Calculations with UPET 0.3.1, using PET-OMat-S+D3(BJ), are employed to determine the biaxial strain in the (010) plane at which the volume per atom of Ga3In2AsP4 (Imm2) equals 23.195 Å³ to within 0.050 Å³. Calculations are, however, available only at -1.6, -0.8, 0, +0.8 and +1.6 %, so the answer must be drawn from these settings alone.

At -0.8 %, the calculation yields 22.559 Å³. It is known that stretching a crystal usually gives it more volume. As the result obtained so far is too low, the search moves accordingly to 0 %, where the value is 22.797 Å³. On a linear estimate, the target should be met at approximately +1.34 %. The closest setting on offer is +1.6 %, and there the result is 23.319 Å³. With the target enclosed by the runs at 0 % and +1.6 %, the calculation is repeated at +0.8 %, which gives 23.057 Å³. The available settings do not permit the target to be met. The results for +0.8 % and +1.6 %, which are neighbours, lie on either side of 23.195 Å³, yet each misses it by more than the tolerance. +1.6 % gives the closest value, 23.319 Å³. A straight line between the two results crosses the target at around +1.22 %.